# Which of the crystals of space group P-4m2 has the wanted band gap?

The goal is a band gap of 0.34 eV, within 0.07 eV. There are 11 crystals of space group P-4m2 to choose from, and each is calculated with WC in Elk 10.4.9 only when needed. The crystal structures were relaxed beforehand with PBEsol, a different method from the one used for these values. The following table gives the mean atomic mass, which is known in advance for all candidates:

| candidate | mean atomic mass (u) |
|---|---|
| GaAlAs2 | 61.6 |
| HfNbO4 | 55.9 |
| Cd2SeS | 84.0 |
| GaAlN2 | 31.2 |
| HfSnO4 | 60.2 |
| LaNbO4 | 49.3 |
| GaInAs2 | 83.6 |
| InBN2 | 38.4 |
| AlBAs2 | 46.9 |
| Cd2TeS | 96.1 |
| HgCdSe2 | 117.7 |

Among crystals of space group P-4m2, earlier results show that a higher mean atomic mass mostly goes with a smaller band gap. We use this to choose the next candidate.

As a first candidate, Cd2SeS gives 0.65 eV.

With the value above the target, Cd2TeS is chosen for its higher mean atomic mass of 96.1 u. It yields 0.39 eV.

That is within the tolerance, so this crystal is the answer, found after two runs.